Which of 15 crystals that contain aluminium has a Young's modulus of 118 GPa, within 10 GPa? Young's modulus is calculated one candidate at a time with PBEsol in the unnamed plane-wave code. The volume per atom of each candidate is known from earlier calculations.

```
candidate	volume per atom (Å³)
Ta2Al5Ag (P4/mmm)	16.133
Al4NiPt2Ru (Pmmm)	13.327
Al4CuRh (I422)	14.865
Al2Ga2InP5 (Imm2)	21.233
Al2SiO5 (C2/c)	8.496
AlCoCu2 (P4mm)	11.476
TaVAl6 (P4/mmm)	15.016
AlRu2Mo (Heusler)	13.874
Nb3AlCu2 (P4/mmm)	15.108
NaLiAl2S4 (C222_1)	21.677
AlN (NiAs type)	8.456
Ta6AlNi (Pm-3)	16.511
Al3Ga2InP6 (P31m)	21.067
LaAl2N3 (P-3m1)	11.079
Hf2AlPt2Sb (I-42d)	20.192
```

In earlier results for crystals that contain aluminium, the Young's modulus is mostly lower when the volume per atom is larger. This is used to pick candidates.

The first candidate, TaVAl6, gives 254 GPa.

The result is too high, so Al3Ga2InP6 follows, its volume per atom larger at 21.067 Å³. Result 112 GPa.

This is the crystal sought, found after two runs.